I search 11 crystals of three elements for a volume per atom of 44.95 Å³ ± 0.90 Å³, calculating one candidate after another with PBEsol in the unnamed plane-wave code. For guidance, here is the mean atomic mass of each candidate, known beforehand.

```
candidate,mean atomic mass (u)
CuAu2Sn3 (P-3m1),135.60
In4SbAs3 (P-43m),100.73
Mg3CdTe4 (Pm),86.97
Al3InP4 (Pmm2),39.96
Cs2PbTe3 (Cmcm),142.64
CoNi6Pt (R-3m),75.77
Cd3PbTe4 (Pm-3m),131.85
CoSb6S2 (P-62m),94.85
Nb2VC3 (P-3m1),45.46
Fe4CoNi3 (R3m),57.30
TaNb6N7 (R-3),59.75
```

Within crystals of three elements, earlier results link a higher mean atomic mass to a larger volume per atom in most cases. I let this steer the search.

1. The first candidate is Nb2VC3, and its volume per atom comes out as 10.28 Å³.
2. Since the value falls short, I move to a higher mean atomic mass and choose Cs2PbTe3 (142.64 u). The result is 44.44 Å³.

This crystal fits the requirement. Search complete.